### Effect of pressure on the mean nearest-neighbour distance of CdAs2 (I4_122)

We want the pressure at which CdAs2 (I4_122) has a mean nearest-neighbour distance of 2.525 Å, to within 0.001 Å. The runs below use PBEsol in VASP 6.6.1. For this question, the choice is limited to 0, 0.5, 1 and 1.5 GPa, since those are the only settings at which runs are possible.

We start at 1.5 GPa. This gives 2.520 Å.

The current value is too low, and pressure usually brings the atoms closer together. This points to 1 GPa as the next setting. The run gives 2.524 Å.

This is acceptably close to the target of 2.525 Å, so the search is complete.